I sought, among 11 crystals of space group P-4m2 that contain silicon, a crystal with a Young's modulus of 208 GPa within 5 GPa. The Young's modulus was computed with PET-OMAD-S in UPET 0.3.1, one candidate at a time.

From earlier calculations, the formation energy of each candidate is already known. I list these values in the following table.

```
candidate,formation energy (eV/atom)
SiGe2C,0.455
Si7Ge8Sn,0.031
Si2GeSn,0.103
GeSiC2,0.059
Sc2ZnCuSi4,-0.476
Si5Ge3,0.009
Si6GeSn4C,0.341
SiPb2C,1.101
Si5Ge6Sn,0.035
Si5Sn3,0.136
Hf2ZnCuSi4,-0.520
```

For crystals of space group P-4m2 that contain silicon, previous results indicate that the Young's modulus is mostly lower when the formation energy is higher. This tells me which candidate to take next.

A first calculation, for SiGe2C, gives 164 GPa.

Since the value falls short of the target, the next candidate should have a lower formation energy. I chose Si6GeSn4C (0.341 eV/atom) and obtained 81 GPa.

Against the tendency I had assumed, Si6GeSn4C moves the value away from the target. This shows that the formation energy does not determine everything. The search continues. As the value is too low, I went on to Hf2ZnCuSi4, whose formation energy of −0.520 eV/atom is lower. The calculation gives 205 GPa.

With this, I have found the crystal sought. The search took three runs.